This section records a search among 12 films that contain selenium for one with an electron affinity of 4.4 eV, within 0.1 eV. Each candidate was calculated in turn with HSE06 in VASP. The crystal structures come from an earlier relaxation with PBEsol.

Earlier calculations give the band gap of all candidates, as listed below.

```
candidate	crystal structure	film	band gap (eV)
Pb4TeSe2S(110)	P4mm	15.4 Å	0.872
Mg5Se2S3(010)	Cm	6.1 Å	3.781
MgHg2SeS2(11-20)	P3m1	4.2 Å	3.321
MgZnSe2(11-20)	P3m1	8.2 Å	3.470
Ga2Cu2Te3Se(110)	–	8 Å, Se at the surface	1.734
Zn2SeS(110)	–	8 Å, S at the surface	3.074
HgSe(110)	zinc blende	10.9 Å	1.014
Zn2CdTe2Se(11-20)	P3m1	4.3 Å	3.141
Zr3Se2O4(001)	–	8 Å, Se at the surface	1.616
CdHgTeSe(11-20)	R3m	6.7 Å	1.682
Pb2SeS(11-20)	R-3m	4.2 Å	2.283
MgZn3CdSe5(11-20)	R3m	8.2 Å	2.982
```

For films that contain selenium, earlier results indicate that a larger band gap mostly goes with a smaller value of electron affinity, and I chose the candidates with this in mind. My first calculation was for MgZn3CdSe5(11-20). The result is 3.5 eV. Too low, so I looked for a smaller band gap and took Zr3Se2O4(001) (1.616 eV). The result is 4.7 eV. The linear estimate from the last two results is a band gap of about 1.957 eV. Among the remaining crystals, Ga2Cu2Te3Se(110) with 1.734 eV is nearest, and its result is 3.7 eV. Since the result is too low, the next candidate has a smaller band gap. I chose CdHgTeSe(11-20) (1.682 eV), which gives 4.1 eV. After four runs, the search ends without a match. From the results so far and the rule that guided the search, I expected the wanted crystal to have a band gap between 1.616 eV and 1.682 eV, but none of the untried candidates falls in that range. The closest result was that of Zr3Se2O4(001), at 4.7 eV.